This search determines the shear strain between [110] and [001] that brings the minimum direct gap of AlSb (zinc blende) to 1.465 eV, within 0.005 eV. Calculations use PBEsol and are performed in GPAW 26.7.0. Runs are available only at the following settings: 0, +0.75, +1.5 and +2.25 %.

The first run is made at 0 % and gives 1.501 eV. First run: boundary setting, value too high. Consequently only one direction is open. The next run, with +1.5 %, returns 1.431 eV. A straight line through the last two runs reaches the target at about +0.77 %. The nearest available setting is +0.75 %, which gives 1.468 eV. This value lies within the tolerance around the target of 1.465 eV, so the search stops here.